**ScNbO4 (P-4m2): the pressure needed for a wanted density**

At which pressure does the density of ScNbO4 (P-4m2) reach 5.333 g/cm³, within 0.010 g/cm³? I answer this with PET-OMat-S calculations in UPET 0.3.1. Runs are available at 0, 3, 6 and 9 GPa and at no other settings.

My first run is at 0 GPa. It gives 5.089 g/cm³.

So far the result is too low. Because pressure raises the density, the next run used 6 GPa. It gives 5.261 g/cm³.

Drawing a straight line through the last two results puts the target near 8.5 GPa. At 9 GPa, the nearest setting, I obtain 5.339 g/cm³.

That is within the tolerance, so the search ends here.